**Searching crystals of three elements for a wanted density**

The task is to find, among 13 crystals of three elements, one with a density of 5.79 g/cm³ within 0.30 g/cm³. Each candidate is calculated in turn with AM05 in SIESTA 5.4.2.

Known in advance is the mean atomic mass of every candidate:

| candidate | mean atomic mass (u) |
|---|---|
| Ga2CS (R3m) | 46 |
| ZrHf3O8 (Amm2) | 63 |
| MgHgSe2 (R3m) | 96 |
| ZrHf5N6 (C2/m) | 89 |
| Cd2PbS3 (Cmmm) | 88 |
| CsLi3Br4 (Pm-3m) | 59 |
| Ga4As3P (Pmm2) | 67 |
| Pb2TeSe (R-3m) | 155 |
| In4PN3 (P-43m) | 67 |
| LiTaO3 (R-3) | 47 |
| RbKH2 (P4/mmm) | 32 |
| MgZn2O3 (Cmc2_1) | 34 |
| YTaO4 (C2/m) | 56 |

Guide for the choice: in earlier results for crystals of three elements, the density is mostly higher where the mean atomic mass is higher. The first candidate is Pb2TeSe, with a density of 8.13 g/cm³. Above the target: a lower mean atomic mass is needed, and MgHgSe2, at 96 u, gives 5.63 g/cm³. Match found. The search is complete after two runs.